We have 12 crystals of space group R3m and want one with a density of 4.328 g/cm³, give or take 0.200 g/cm³. Each candidate gets its own PBE calculation in SIESTA.

Below, each candidate appears with its known mean atomic mass.

\begin{tabular}{lr}
\hline
candidate & mean atomic mass (u) \\
\hline
Al2NiCu4Ag & 59 \\
Mg2Be2TeSe3 & 54 \\
NiCu4AgSn2 & 82 \\
ZnCuSe2 & 72 \\
Al2Cd4AgIr & 100 \\
Ni2Cu3AgSn2 & 82 \\
GaInSbN & 80 \\
Al2Cd4AuIr & 112 \\
ZnSiAs2 & 61 \\
Al5As2P3 & 38 \\
In2AsP & 84 \\
Al2Cd4CuIr & 95 \\
\hline
\end{tabular}

The search draws on a trend in earlier results for crystals of space group R3m. Those with a higher mean atomic mass mostly show a higher density.

We begin with GaInSbN, which gives 5.780 g/cm³.

That is too high, so we pick a crystal with a lower mean atomic mass: ZnSiAs2, with 61 u. It gives 4.362 g/cm³.

This is the crystal the search is after, found after two runs.